At what strain along [001] under uniaxial stress does the minimum direct gap of PbS (rock salt) come to 0.194 eV, within 0.005 eV? This is settled by calculations with PBEsol in ABINIT. Calculations are available only at -1.5, -0.75, 0, +0.75 and +1.5 %.

The first run, at -1.5 %, gives 0.154 eV. The first run, at the extreme end of the available settings, gives a value below the target, so only the settings on one side remain. The next is -0.75 %, which gives 0.184 eV.

The direction was right but the step too small, so 0 % is tried next, giving 0.209 eV. Between the neighbouring settings -0.75 % and 0 % the value passes through the target of 0.194 eV, but neither result is within the tolerance. Of the two, -0.75 % comes closest, with 0.184 eV. Interpolating linearly, the target would be reached near -0.45 %.